The aim is to find, among 8 crystals of space group P3m1, a crystal whose degree of spin polarisation near the Fermi level is 84 % to within 1 %. Each candidate is calculated in turn with r2SCAN using GPAW. The geometries used here come from an earlier relaxation with rev-vdW-DF2.

For all candidates the mean atomic mass is known in advance, as shown in the following table.

| candidate | mean atomic mass (u) |
|---|---|
| InFeTeSe | 94 |
| HfVSnSe6 | 91 |
| VMoTe3Se | 101 |
| VPtSnSe6 | 93 |
| PdReSe2S2 | 86 |
| CrTeSe | 86 |
| VPt2Se3S3 | 86 |
| VGe2SbTe5 | 106 |

Among crystals of space group P3m1, earlier results indicate that a higher mean atomic mass usually goes with a higher degree of spin polarisation near the Fermi level. That trend is used to guide the search. Starting with InFeTeSe, the calculation gives 51 %. The value falls short, so the next choice is VGe2SbTe5, whose mean atomic mass of 106 u is higher. Its result is 84 %. That matches the target of 84 %, and the search ends after two runs.